### Looking for the right maximum zone-centre phonon frequency without LO shift among crystals that contain germanium

We're looking among 14 crystals that contain germanium for one with a maximum zone-centre phonon frequency without LO shift of 321 cm⁻¹, to within 30 cm⁻¹. We work through them one by one, using PET-OMAD-S+D3(BJ) in UPET 0.3.1.

From earlier calculations we already know the mean nearest-neighbour distance for every candidate. The table lists them.

```
candidate   structure  mean nearest-neighbour distance (Å)
GeSn5N8            Pm                                1.970
Si5GeC4           I-4                                1.936
ZnGeN2            R3m                                1.863
Hf3Ge3N8         R-3m                                1.957
Si2GeSn3N8         Pm                                1.837
Si3Ge3N8         R-3m                                1.872
MgGeN2          I-42d                                1.913
GeO2           P3_221                                1.750
OsGe            P2_13                                2.432
Zn2SiGeAs4        I-4                                2.374
In4GeBi2Te      I-42m                                2.701
HfSiGeN4           Pm                                1.818
Si2GeN4        P2_1/m                                1.743
Hf2GeN4        P2_1/m                                1.935
```

For crystals that contain germanium, a larger mean nearest-neighbour distance has mostly gone with a lower maximum zone-centre phonon frequency without LO shift in earlier results, so that's a useful guide here.

Our first calculation is for Si3Ge3N8, and it gives 923 cm⁻¹.

Too high. Next is OsGe, whose mean nearest-neighbour distance is larger at 2.432 Å, and it gives 311 cm⁻¹.

This one meets the target of 321 cm⁻¹ within the tolerance, which makes it the crystal we were after.